Let us ask at what biaxial strain in the (0001) plane the in-plane stress of W2C (CdI2 type) equals 3.53 GPa, allowing a tolerance of 0.70 GPa. The answer comes from calculations with r2SCAN, made in the unnamed plane-wave code. We are restricted to the settings -1.6, -0.8, +0.8 and +1.6 %, since these are the only ones for which calculations can be run.

We begin at -1.6 % and obtain -6.51 GPa. It helps here to recall that more stretching needs more tensile stress. The value obtained so far is too low, so the next run uses -0.8 %, on the side this indicates, and yields -3.40 GPa. The last two runs, joined by a straight line, point to roughly +0.98 %. At +0.8 %, the nearest available setting, the result is 3.50 GPa. This is close enough to the target, and no further run is needed.